At which pressure does the mean nearest-neighbour distance of CoPd (R-3m) reach 2.588 Å? A deviation of 0.001 Å is allowed. The runs use PBEsol in Quantum ESPRESSO 7.5. The settings at which a calculation may be performed are restricted to 0, 1.5, 3, 4.5 and 6 GPa.

A first calculation at 0 GPa gives 2.609 Å. So far the result was too high. It is known that pressure usually brings the atoms closer together. That pointed to 3 GPa as the next setting. The run gave 2.597 Å. The result came closer to the target. The next run moves further, to 4.5 GPa. It yields 2.592 Å. A linear estimate from the last two runs points to about 5.7 GPa. The run at 6 GPa is the nearest possible. Its value is 2.586 Å. Result: no setting fits. The neighbours 4.5 GPa and 6 GPa straddle the target of 2.588 Å. Both miss it by more than the tolerance. The closer value is 2.586 Å, for 6 GPa. A straight line between the two results reaches the target at about 5.5 GPa.

All runs are collected in the table below. The order is the order of calculation.

| pressure (GPa) | mean nearest-neighbour distance (Å) |
|---|---|
| 0 | 2.609 |
| 3 | 2.597 |
| 4.5 | 2.592 |
| 6 | 2.586 |